Finding a crystal with a given effective electron mass among crystals that contain arsenic

We have 14 crystals that contain arsenic. We want one with an effective electron mass of 0.143 mₑ, give or take 0.010 mₑ. Each candidate is calculated separately with PBEsol in ABINIT. We already know the minimum direct gap for every candidate from earlier calculations. Here they are.

```
candidate           minimum direct gap (eV)
LiAsO3 (R-3c)                         2.394
Al2InSbAs2 (I-4m2)                    0.627
Ga3As2P (I-4m2)                       0.826
Al2InAs3 (P3m1)                       0.780
KAsS2 (R-3m)                          1.708
Al3InAs2P2 (P-4m2)                    1.220
AlGaInAs3 (Imm2)                      0.436
AlIn2AsP2 (P3m1)                      0.625
SrZn2AsP (P3m1)                       0.552
In5AsP4 (Imm2)                        0.309
Ga5As4P (R3m)                         0.608
Al4AsP3 (R3m)                         2.120
Ga2AsP (Cm)                           0.939
Ga2AsP (P3m1)                         0.826
```

Earlier results for crystals that contain arsenic show a trend. Those with a larger minimum direct gap mostly have a larger effective electron mass. We use this to guide our choice.

The search starts at In5AsP4. There the effective electron mass is 0.028 mₑ. The target is higher than this. We move to a crystal with a larger minimum direct gap. That is Ga2AsP (Cm), at 0.939 eV. The result is 0.153 mₑ. So this crystal matches the target of 0.143 mₑ. We can stop the search now.